# Finding the biaxial strain in the (001) plane that gives DyPtBi (half-Heusler) a chosen mean nearest-neighbour distance

For DyPtBi (half-Heusler), the biaxial strain in the (001) plane is to be found at which the mean nearest-neighbour distance comes to 2.925 Å ± 0.002 Å. Each setting is calculated with MACE-MPA-0 in MACE. The possible settings for a run are limited to 0, +1.2, +2.4 and +3.6 %, so the answer has to be found among these values.

We begin at 0 %, which yields 2.910 Å.

Because stretching a crystal usually moves its atoms apart, a result that is too low tells us which side to search next. The protocol takes +1.2 % and obtains 2.924 Å. That is within the tolerance, and no further run is needed.